At which pressure does the volume per atom of CuPt3 (Pmmm) reach 14.33 Å³, within 0.03 Å³? We answer this with PBE calculations in VASP. Calculations can be done at 0, 2.5, 5, 7.5 and 10 GPa only.

We start at 2.5 GPa. The result is 14.68 Å³.

The current result is too high. It is known that pressure lowers the volume per atom. This points to 5 GPa, which gives 14.53 Å³.

From a straight line through the last two points, the target lies at about 8.3 GPa. The run at 7.5 GPa gives 14.39 Å³.

That moved toward the target but fell short. At 10 GPa, further on, the result is 14.25 Å³.

The target of 14.33 Å³ lies between the results for 7.5 GPa and 10 GPa, which are neighbouring settings. Neither result is within the tolerance. The closest is 7.5 GPa, with 14.39 Å³. A straight line between the two results reaches the target at about 8.6 GPa.

The table below lists all runs in the order they were made.

| pressure (GPa) | volume per atom (Å³) |
|---|---|
| 2.5 | 14.68 |
| 5 | 14.53 |
| 7.5 | 14.39 |
| 10 | 14.25 |